I went looking among 8 crystals of three elements for one with a minimum direct gap of 4.03 eV (tolerance 0.30 eV), running VASP 6.6.1 with G0W0@PBEsol on one candidate after another. The atomic positions and cells were taken from a prior PBEsol relaxation.

These are the candidates, each with its known mean atomic mass:

```
candidate	structure	mean atomic mass (u)
CaSO4	F-43m	22.69
NaBH4	P4_2/nmc	6.31
Si2Ge3Sn	I-4m2	65.46
KNbO3	Amm2	36.00
NaNbSe2	P6_3/mmc	68.46
HfPtGe	half-Heusler	148.73
V2CdO6	C2/m	34.48
AlGaO3	R3c	28.94
```

From what we already know about crystals of three elements, a smaller minimum direct gap usually comes with a higher mean atomic mass. That guided the next pick. I started with NaNbSe2, whose minimum direct gap came out at 1.58 eV. Too low. Next I took KNbO3, whose mean atomic mass is lower (36.00 u), and got 4.18 eV. So this is the crystal I was looking for, and I stopped after two runs.